The task is to find the share of O replaced by S at which SrO (rock salt) has a band gap of 3.73 eV, within 0.04 eV. I use HSE06@PBE calculations in GPAW for it. The geometries are those relaxed with PBEsol, a separate step with another method. I can run the calculations at 0, 25, 50, 75 and 100 % and at no other settings.

The first result, at 25 %, is 4.29 eV. The value is too high. With only one run I cannot tell the direction, so I try 0 % next and get 5.02 eV. A straight line through the last two runs reaches the target at about 44 %. The nearest setting available is 50 %, and it gives 3.71 eV. It falls within the tolerance, which ends the search after three runs.